## Finding the biaxial strain in the (0001) plane at which W4SeS7 (P3m1) reaches a given band gap

Here it is shown how the biaxial strain in the (0001) plane can be found at which the band gap of W4SeS7 (P3m1) equals 0.38 eV to within 0.02 eV. Each run is a calculation with LDA in SIESTA 5.4.2. The crystal structures used here had been relaxed beforehand with a different method, PBE+D3(BJ). The choice of settings is limited, since a run can be set up only at 0, +0.8, +1.6 and +2.4 %.

The first run is made at 0 %, and a value of 0.73 eV is obtained.
The search was started at an extreme setting, and the result came out too high. Only one direction is left open. With +0.8 %, the next run yields 0.72 eV.
Since the last step was in the right direction but too short, the next run is made at +1.6 %, further along. It gives 0.54 eV.
By a linear estimate through the last two points, about +2.31 % would be needed. The run is therefore made at +2.4 %, the nearest available setting, and gives 0.38 eV.
The target is therefore met within the tolerance, and the search ends here after four runs.

All runs described above are listed in the table below, in the order in which they were made.

| strain (%) | band gap (eV) |
|---|---|
| 0 | 0.73 |
| 0.8 | 0.72 |
| 1.6 | 0.54 |
| 2.4 | 0.38 |